There are 10 crystals of three elements to choose from. We want one with a bulk modulus of 176.3 GPa, give or take 6.0 GPa. Each candidate is calculated in turn with PET-OMAD-S in UPET. Earlier calculations give the volume per atom of each candidate. The table lists them.

| candidate | structure | volume per atom (Å³) |
|---|---|---|
| Mg3ZnSe4 | P-43m | 25.2 |
| HfWO5 | Pmc2_1 | 16.9 |
| Al6AsP5 | Pm | 20.8 |
| CsRb3I4 | Pm-3m | 50.5 |
| Ti4C3N | Pm-3m | 9.7 |
| ReMoO6 | P6/mmm | 14.7 |
| Hg4TeS3 | P-43m | 27.5 |
| InBSb2 | P-4m2 | 25.2 |
| HfWSi | Pnma | 16.2 |
| Pb4Se3S | Imma | 27.8 |

Among crystals of three elements, a larger volume per atom mostly goes with a lower bulk modulus, according to earlier results. The search uses this to pick the next candidate. The first candidate is Al6AsP5. Its bulk modulus comes out at 79.9 GPa. That is too low. So the next crystal should have a smaller volume per atom. We pick Ti4C3N, with 9.7 Å³. It gives 262.4 GPa. Draw a straight line through the last two points. It reaches the target at a volume per atom of roughly 14.9 Å³. ReMoO6, at 14.7 Å³, is the closest match left. It gives 177.3 GPa. This is the crystal the search was looking for.